Setting the strain along [001] under uniaxial stress for a target uniaxial stress in AlAs (zinc blende)

The task is to find the strain along [001] under uniaxial stress at which AlAs (zinc blende) has a uniaxial stress of 0.17 GPa, within 0.04 GPa. Calculations with CHGNet 0.3.0, run in the chgnet package, provide the answer. The available runs cover -2.4, -1.2, +1.2 and +2.4 % and nothing in between.

At -2.4 %, the first calculation yields -0.35 GPa. It is known that more stretching needs more tensile stress. With the current value too low, the search moves to -1.2 % and obtains -0.14 GPa. A linear estimate based on the last two runs lands at about +0.6 %, so the next run uses +1.2 %, the nearest available setting. It gives 0.14 GPa. This result falls inside the tolerance, and the search stops here.